For Ti3SiC2 (P6_3/mmc), the pressure is varied until the shortest interatomic distance equals 2.051 Å within 0.004 Å. Each run is a PBEsol calculation in the unnamed plane-wave code. Runs are available only at the following settings: 0, 0.7, 5, 10 and 75 GPa.

A first calculation at 0 GPa returns 2.074 Å.
Pressure usually brings the atoms closer together. With the value too high, this points to 0.7 GPa as the next setting. Result: 2.073 Å.
By a linear estimate, the target lies at about 16.10 GPa. Running at the nearest available setting, 10 GPa, gives 2.051 Å.
The target of 2.051 Å is met within tolerance, and the search stops here.